The task is to find, among 15 single layers that contain sulfur, one whose electron affinity is 3.54 eV to within 0.07 eV. Each candidate is calculated in turn with PBE in VASP.

For each candidate, the band gap is known from previous calculations. We list these values first.

| candidate | band gap (eV) |
|---|---|
| HfPt2S6 | 1.6 |
| P2Te2S | 0.7 |
| Bi4Te3S3 | 0.5 |
| In8Se5S3 | 1.5 |
| SiPS3 | 1.5 |
| Sn4TeSeS2 | 0.7 |
| ZnS | 2.5 |
| Ga3Te2S | 1.7 |
| Zr4TeSe3S4 | 0.4 |
| MnPtSe2S2 | 0.4 |
| MoS3 | 1.1 |
| Sn2Se3S | 0.8 |
| NbInS4 | 0.2 |
| Hf3TeSe2S3 | 0.7 |
| Ga2In2TeS3 | 1.1 |

Among single layers that contain sulfur, a larger band gap has mostly gone with a smaller electron affinity in earlier results. This tells us where to look first.

1. Our first calculation is for Zr4TeSe3S4, with a result of 5.06 eV.
2. To bring the result down, we pick a crystal with a larger band gap, namely Ga3Te2S at 1.7 eV. The calculation gives 3.76 eV.
3. The result is above the target, so the next candidate should have a larger band gap. We take ZnS, whose band gap is 2.5 eV, and get 3.51 eV.

This crystal meets the target of 3.54 eV within the tolerance, so it is the one we were looking for. The search took three runs.